We require the share of Zn replaced by Mg that brings the lattice parameter a of Zn3CdSe4 (P-43m) to 5.9172 Å (tolerance 0.0090 Å). Runs were made with VASP at the PBE level. For this study, calculations are possible at 0, 33.3, 66.7 and 100 % and at no other setting.

Starting at 0 %, the value obtained is 5.8532 Å. Because the first setting was at the edge of the range and its value was too low, the remaining settings all lie in one direction. 33.3 % follows and returns 5.9165 Å. That is close enough to the target, and the search stops at this point.